Searching crystals that contain barium for a target effective hole mass

This protocol describes a search through 11 crystals that contain barium for an effective hole mass of 0.240 mₑ, within 0.060 mₑ. The candidates are calculated one by one with VASP 6.6.1 at the r2SCAN level.

Earlier calculations already give the minimum direct gap for every candidate. These values are collected in the following table.

```
candidate	structure	minimum direct gap (eV)
BaSrCl2F2	Imma	6.197
BaCu2O2	I4_1/amd	1.653
BaZrTi2O7	Imma	2.877
BaMg2Sb2	P-3m1	1.929
BaZrHfPbO6	I-4	3.932
Ba3SeS2	P-3m1	2.614
BaPbO2	P4/mmm	0.936
BaTi3Pb2O9	Cmmm	2.171
BaSi6N8	Imm2	4.177
BaTiFe2O6	R3	1.548
BaMnSbF	P4/nmm	1.140
```

The choice is guided by earlier results for crystals that contain barium. In those, crystals with a larger minimum direct gap mostly show a larger effective hole mass.

1. The first calculation, for BaSrCl2F2, gives 1.684 mₑ.
2. Since we are above the target, we move to a smaller minimum direct gap. BaMg2Sb2, at 1.929 eV, gives 0.275 mₑ.

Hence this crystal is the one we set out to find, and the search ends.